### Y2Ti2S3O3 (P-4m2): pressure required for a given volume per atom

For Y2Ti2S3O3 (P-4m2), which pressure gives a volume per atom of 15.5 Å³ within 0.1 Å³? Calculations with PBEsol in Quantum ESPRESSO decide. Runs can be made only at 0, 2.5, 5 and 7.5 GPa.

At 0 GPa, the first run gives 16.6 Å³. Result so far: too high. Known relation: pressure lowers the volume per atom. Next setting accordingly: 2.5 GPa. Value: 16.2 Å³.

Estimate (straight line, last two runs): 6.9 GPa. Available setting closest to it: 7.5 GPa, with 15.5 Å³. That meets the target: 7.5 GPa, with 15.5 Å³, after three runs.